Calculations at the PBEsol level in VASP 6.6.1 were used to locate the strain along [0001] under uniaxial stress at which Si5Ge4C (R3m) attains a volume per atom of 18.91 Å³, to within 0.02 Å³. Runs can be carried out only at -2, -1, 0, +1 and +2 %, with no intermediate settings.

A first calculation at 0 % gives a value of 18.98 Å³.

So far the value is too high. It is known that stretching a crystal usually gives it more volume, and the search therefore continues with -1 %, for which we obtain 18.86 Å³. The target of 18.91 Å³ lies between the results for the neighbouring settings -1 % and 0 %, but neither result is within the tolerance. The closer of the two is -1 %, with 18.86 Å³, and a straight line between the two results reaches the target at about -0.6 %.